Finding the pressure at which CsNaPb2Br6 (P4/mmm) reaches a target lattice parameter a

Target: a lattice parameter a of 5.622 Å (tolerance 0.010 Å) for CsNaPb2Br6 (P4/mmm), to be reached by adjusting the pressure. Method PBEsol, code GPAW. Runs are possible at 0, 1, 2 and 3 GPa only.

Run 1, at 2 GPa: 5.689 Å.

Because pressure usually shortens the lattice parameters, a value that is too high calls for a move toward 3 GPa. That run gives 5.617 Å.

This is within the tolerance, and the search ends after two runs.

Between the runs, an interpolation puts exactly 5.622 Å at about 2.93 GPa.